Among 12 crystals that contain phosphorus, we look for a Debye temperature of 325 K within 10 K. Candidates are run one after another, with PET-OMat-S in UPET.

The table lists the known mean atomic mass of every candidate.

| candidate | structure | mean atomic mass (u) |
|---|---|---|
| Al3In2Sb4P | R3m | 83 |
| Si3P4 | P6_3/m | 30 |
| Al3Ga3As2PN3 | P31m | 43 |
| Ga2In2SbP3 | Amm2 | 73 |
| Ba4Zn2Bi2AsP | Cm | 120 |
| Al4SbAsP2 | I-4 | 46 |
| GaIn2B2P5 | R3m | 48 |
| GaIn3Sb2AsP | Pm | 95 |
| Ca3Ag3AsP2 | P3 | 65 |
| VFeP | half-Heusler | 46 |
| Al3InP2N2 | Pm | 36 |
| Ga5As2P3 | Cm | 59 |

Earlier results show a trend for crystals that contain phosphorus. A higher mean atomic mass usually comes with a lower Debye temperature. We choose candidates with this in mind.

We calculate Al3Ga3As2PN3 first and get 426 K. Above target. Ca3Ag3AsP2 has a higher mean atomic mass, 65 u, and gives 328 K. Ca3Ag3AsP2 gives 328 K, close enough to 325 K. Total: two runs.